Here I determine the pressure at which CaC2 (I4/mmm) reaches a minimum direct gap of 2.417 eV, within 0.030 eV, by calculation with r2SCAN in GPAW. I can only carry out calculations at 0, 5, 10, 15 and 20 GPa and at no other setting.

Starting at 15 GPa, I get 2.210 eV. Since the result is too low and a single run shows no direction, I add a run at 5 GPa. It yields 2.516 eV. A straight line through the last two runs reaches the target at about 8.2 GPa. The nearest available setting is 10 GPa, which gives 2.353 eV. The target of 2.417 eV lies between the results for 5 GPa and 10 GPa, which are neighbouring settings, but neither result is within the tolerance. The closest is 10 GPa, with 2.353 eV. A straight line between the two results reaches the target at about 8.0 GPa.